Tuning the lattice parameter c of CsGaSeO (Pmm2) by pressure

The question here concerns CsGaSeO (Pmm2): for what pressure is its lattice parameter c equal to 7.333 Å, within 0.002 Å? I address it with MACE-MPA-0, as implemented in MACE. Calculations are available only at the following settings: 0, 0.5, 1 and 1.5 GPa.

A first calculation at 1.5 GPa yields 7.305 Å. The value so far is too low. Since pressure usually shortens the lattice parameters, I move to 0.5 GPa, which gives 7.334 Å. That is close enough to 7.333 Å, and the search is complete. By interpolation, the setting that gives exactly 7.333 Å lies near 0.534 GPa.